We are given 8 crystals of space group P4/mmm. We look for one whose bulk modulus equals 104.05 GPa to within 4.00 GPa. Each candidate is calculated separately with PET-MAD-S 1.6 in UPET. Before starting, we collect the mean nearest-neighbour distance of each candidate. These results come from earlier calculations and appear in the table below.

```
candidate,mean nearest-neighbour distance (Å)
NbMo3,2.7618
Ba2ZrHfO6,2.2638
V2PC,2.2502
CsScBr2Cl,2.8598
K2ZrWO6,2.1281
ZrAl,2.9793
VAu3,2.7726
CuPbPF,2.2778
```

Earlier results give us a guide for crystals of space group P4/mmm. In them, the mean nearest-neighbour distance and the bulk modulus mostly move in opposite directions. So a larger mean nearest-neighbour distance points to a lower bulk modulus.

The search begins with VAu3, which gives 135.33 GPa. That value is too high. A larger mean nearest-neighbour distance should help, so we try ZrAl (2.9793 Å). The result is 104.42 GPa. The tolerance is met. We have found the crystal after two runs.